Which of the crystals of space group Imm2 has the wanted transverse speed of sound

Calculations with PET-OMat-S in UPET 0.3.1 are used to search 9 crystals of space group Imm2. The target is a transverse speed of sound of 2.97 km/s, with a tolerance of 0.07 km/s. One candidate is calculated at a time.

The mean nearest-neighbour distance of each candidate is known from earlier calculations. The values are listed below.

| candidate | mean nearest-neighbour distance (Å) |
|---|---|
| Ta2W2CN3 | 2.21 |
| CoNi3RuSi10 | 2.34 |
| MgCd2Se2S | 2.56 |
| Mg3TeSeS | 2.59 |
| TaNbAsP | 2.57 |
| TiNb3N2 | 2.08 |
| GaIn4SbAs4 | 2.63 |
| MgCdHg3Te5 | 2.86 |
| TaNbMo2P4 | 2.49 |

The choice is guided by a trend. For crystals of space group Imm2, those with a larger mean nearest-neighbour distance mostly show a lower transverse speed of sound.

1. A first calculation, for MgCdHg3Te5, gives a transverse speed of sound of 1.46 km/s.
2. Too low. We move to a smaller mean nearest-neighbour distance and select CoNi3RuSi10, with 2.34 Å. There the value is 3.00 km/s.

The result matches the target of 2.97 km/s. This crystal is the one sought.